Determination of the biaxial strain in the (0001) plane at which Be (hcp) attains a target volume per atom

Target: a volume per atom of 8.05 Å³ (tolerance 0.02 Å³) for Be (hcp), adjusted through the biaxial strain in the (0001) plane. Method: PBE, SIESTA 5.4.2. Within this data set, the setting takes the values -0.8, 0, +0.8 and +1.6 % only.

Starting at 0 %, the calculation gives 7.82 Å³. The value obtained so far is too low, and stretching a crystal usually gives it more volume. The search therefore moved to +0.8 %, where the result is 7.94 Å³. A linear estimate based on the last two runs gives about +1.53 %. Of the available settings, +1.6 % is closest. It yields 8.06 Å³. This value lies within the tolerance of the target, and the search stops here.